Searching crystals that contain carbon for a target density

This search looks for a density of 6.6 g/cm³, within 0.2 g/cm³, among 10 crystals that contain carbon, calculating one candidate at a time with r2SCAN+rVV10 in the unnamed code. The mean atomic mass is already known for every candidate:

| candidate | structure | mean atomic mass (u) |
|---|---|---|
| SiPbC2 | P3m1 | 64.83 |
| ZrC | rock salt | 51.62 |
| H4C9N2O | C2/m | 9.76 |
| Ti4CN3 | Pm-3m | 30.69 |
| V2GaC | R-3m | 45.90 |
| SnC | WC type | 65.36 |
| CO2 | Cmce | 14.67 |
| TaSi5C6 | P3m1 | 32.79 |
| YNiC2 | Amm2 | 42.91 |
| Pd5PtC2 | C2 | 93.90 |

In earlier results for crystals that contain carbon, those with a higher mean atomic mass mostly have a higher density. The choice of candidate follows this trend.

1. First calculated is H4C9N2O: 1.7 g/cm³.
2. Too low, so the search moves to a higher mean atomic mass and takes ZrC (51.62 u), which yields 6.6 g/cm³.

This crystal is the one sought, and the search ends.